Among 11 crystals that contain lead, one is wanted with a width of the top valence band of 0.56 eV, give or take 0.10 eV. The width of the top valence band comes from PBEsol calculations in the unnamed plane-wave code, run for one candidate at a time. Here are the candidates together with their shortest interatomic distance, as found in earlier calculations.

| candidate | structure | shortest distance (Å) |
|---|---|---|
| PbF2 | Pnma | 2.41 |
| CsPbCl3 | cubic perovskite | 2.81 |
| PbS | rock salt | 2.95 |
| PbSe | rock salt | 3.05 |
| PbZrO3 | R3c | 2.04 |
| PbTe | rock salt | 3.22 |
| CsPbBr3 | cubic perovskite | 2.94 |
| PbBrF | PbFCl type | 2.52 |
| BaPbO3 | Imma | 2.18 |
| PbS | zinc blende | 2.83 |
| PbS | P6_3/mmc | 2.86 |

The choice here is guided by earlier results for crystals that contain lead, where a larger shortest interatomic distance has mostly come with a larger width of the top valence band.

A first calculation for PbBrF yields a width of the top valence band of 1.29 eV. That is above the target. Next comes BaPbO3, with a smaller shortest interatomic distance of 2.18 Å, and it gives 0.39 eV. Too low. Moving to a larger shortest interatomic distance, the next choice is PbF2 (2.41 Å), which yields 0.62 eV. This is the crystal that was being looked for, so the search ends here.